Which pressure gives AlRuSb2O6 (C2/m) a volume per atom of 11.386 Å³, within 0.040 Å³? Runs with PBEsol in VASP 6.6.1 settle it. Calculations are limited to the settings 0, 3, 6 and 12 GPa.

We start at 0 GPa and obtain 11.643 Å³.

The value so far is too high. Since pressure lowers the volume per atom, the next setting is 3 GPa, which gives 11.410 Å³. The result is close enough to 11.386 Å³, and the search ends here.